Finding the strain along [100] under uniaxial stress that gives Ba2HfGeO6 (P4/mmm) a chosen density

For Ba2HfGeO6 (P4/mmm), the question is which strain along [100] under uniaxial stress gives a density of 7.822 g/cm³, with a tolerance of 0.009 g/cm³. The runs use PBEsol in VASP 6.6.1. Calculations are available only at -2, -1, 0, +1 and +2 %.

The first run, at 0 %, gives 7.862 g/cm³.
The value found up to this point is too high. Stretching a crystal usually lowers its density, so the search moves to +1 %, where the result is 7.819 g/cm³.
The target is reached within the tolerance, and the search finishes here.
Between the runs, a value of exactly 7.822 g/cm³ would lie at roughly +0.93 %.